The biaxial strain in the (001) plane at which the effective hole mass of Si2GeSnO8 (Imm2) comes to 1.355 mₑ, within 0.008 mₑ, is sought. Calculations were performed with PBEsol in VASP. No settings other than -2, -1, 0, +1 and +2 % were considered in the calculations.

A first run is made at 0 %. It gives 1.316 mₑ. This is too low, and the direction cannot be told from one run, so a second run is made at -1 %, giving 1.277 mₑ.

A straight line through the last two runs reaches the target at about +1.0 %. The nearest available setting is +1 %, which gives 1.357 mₑ. This value lies within the tolerance, so the search was concluded after three runs.